This section searches 12 crystals of space group P-6m2 for a formation energy of -1.055 eV/atom within 0.100 eV/atom. Each candidate is calculated in turn with r2SCAN in VASP.

Earlier calculations give the mean nearest-neighbour distance of each candidate, as the following table lists.

| candidate | mean nearest-neighbour distance (Å) |
|---|---|
| NbIr6W | 2.73 |
| In2Bi3Sb | 3.24 |
| KBaGeO3F | 2.09 |
| Cd3Te2Se | 2.97 |
| ZrHfN2 | 2.29 |
| TaInS2 | 2.56 |
| VWC2 | 2.04 |
| MgCo6P4 | 2.25 |
| TiRuWC | 2.26 |
| HfTi3 | 2.90 |
| ZrWGe2 | 2.57 |
| La2YAlO6 | 2.11 |

For crystals of space group P-6m2, earlier results link a larger mean nearest-neighbour distance to a mostly higher formation energy, and the search relies on this link.

We calculate KBaGeO3F first and obtain -2.361 eV/atom.

The result is too low. A larger mean nearest-neighbour distance points to TaInS2, with 2.56 Å, and the calculation gives -1.008 eV/atom.

With this value within the tolerance, the search has found its crystal after two runs.